The question here is at which biaxial strain in the (0001) plane the volume per atom of NiPd (R-3m) reaches 13.12 Å³, within 0.03 Å³, and we answer it with PBE calculations in the unnamed plane-wave code. Keep in mind, though, that runs are possible at -1.5, -0.75, 0, +0.75 and +1.5 % and nowhere in between.

First we try 0 %. That gives 13.36 Å³. What we have so far is too high. Physics helps here: stretching a crystal usually gives it more volume. Following that, the next setting is -1.5 %, and it gives 13.11 Å³.

This lands close enough to 13.12 Å³, so we are done after two runs. Exactly 13.12 Å³ would come at about -1.440 %, interpolating between the runs.